### Finding the share of Si replaced by Ge that gives PtSi (Pnma) a set lattice parameter a

We sought the share of Si replaced by Ge at which the lattice parameter a of PtSi (Pnma) reached 5.8355 Å to within 0.0030 Å, using PET-OMat-S calculations in UPET 0.3.1. Runs were possible only at 0, 25, 50, 75 and 100 %.

We started at 100 %, which gave 5.8443 Å.

With the first run at one end of the range and its value too high, the remaining settings all lay on one side. We ran 75 % next and obtained 5.8376 Å. It was within the tolerance, so the search stopped there.